This entry determines the share of Se replaced by S at which the mean nearest-neighbour distance of WMoSe4 (single layer) reaches 2.426 Å, within 0.004 Å, using r2SCAN calculations in VASP. Calculations are available only at the following settings: 0, 37.5, 62.5, 75 and 100 %.

The first run, at 0 %, gives 2.532 Å. Too high a value at the very first setting, which lies at one end of the range, leaves settings on one side only. Of these, 37.5 % is tried next and gives 2.455 Å. The last two runs, joined by a straight line, point to roughly 52 %. 62.5 % is the closest setting available and yields 2.434 Å. A straight line through the last two runs reaches the target at about 72 %. The nearest available setting is 75 %, which gives 2.424 Å. With that, the result lies within the tolerance, and the search stops after four runs.